Which of the crystals of space group Cm that contain nitrogen has the wanted density

Target density: 5.60 g/cm³, within 0.20 g/cm³. Candidates: 11 crystals of space group Cm that contain nitrogen. Calculated one by one, r2SCAN, VASP 6.6.1. Known mean atomic mass for each candidate:

```
candidate   mean atomic mass (u)
Hf8C3N3                   107.57
Al3InN4                    31.47
Zr3Ti3C2N4                 41.44
Nb3V2N5                    45.06
YSc4GaN6                   35.21
Al6PN5                     21.91
AlB3AsPN2                  24.17
Y3Sc2GaN6                  42.53
YScIn4N6                   56.43
In6SbN5                    73.39
In2PN                      68.66
```

For crystals of space group Cm that contain nitrogen, a higher mean atomic mass mostly goes with a higher density. That is from earlier results. We use it to pick the next candidate.

First candidate: In6SbN5. Density: 6.72 g/cm³. Over target, so lower mean atomic mass next. Candidate In2PN, mean atomic mass 68.66 u. Result: 5.65 g/cm³. The crystal we looked for is found. The search ends.